**Screening of crystals that contain scandium for a wanted effective hole mass**

Which of 12 crystals that contain scandium has an effective hole mass of 1.3 mₑ, within 0.1 mₑ, is determined with PBEsol in CP2K, the effective hole mass being calculated for one candidate at a time.

The table below lists the band gap of the candidates as known from earlier calculations.

```
candidate          band gap (eV)
ScAl2GaO6 (P-3m1)           3.32
ScAl2In3N6 (P31m)           1.28
Y2ScBiO6 (R3)               3.16
LuScTi2O7 (C2/m)            3.64
YScTa2O8 (Cm)               3.68
ScInCu2O4 (P312)            1.06
Sc2AlGaO6 (P-6m2)           3.10
Sc3Al2InN6 (Cm)             0.65
Y3ScGaInN6 (Cm)             1.00
ScAl2InS6 (R3)              1.87
ScAuO2 (R-3m)               1.71
ScAgO2 (R-3m)               2.03
```

For crystals that contain scandium, a larger band gap has mostly been found together with a larger effective hole mass. The next candidate is chosen on this basis.

1. As the first candidate, Y3ScGaInN6 is calculated, and its effective hole mass comes out as 0.5 mₑ.
2. This is too low, so a crystal with a larger band gap is taken next: ScAuO2, with 1.71 eV. It gives 0.3 mₑ.
3. With ScAuO2, the search moves away from the target despite the rule of thumb, indicating that the band gap is not all that counts. Further candidates are considered. As the value is too low, ScAgO2 is calculated next, its band gap being larger at 2.03 eV. The result is 0.7 mₑ.
4. The result falls short of the target, and a candidate with a larger band gap is therefore chosen, namely Sc2AlGaO6 (3.10 eV). It yields 1.1 mₑ.
5. The last two results, joined by a straight line, suggest a band gap of about 3.63 eV. Among those left, LuScTi2O7 (3.64 eV) is closest, and it gives 1.3 mₑ.

With this result, the search is concluded. This crystal meets the target.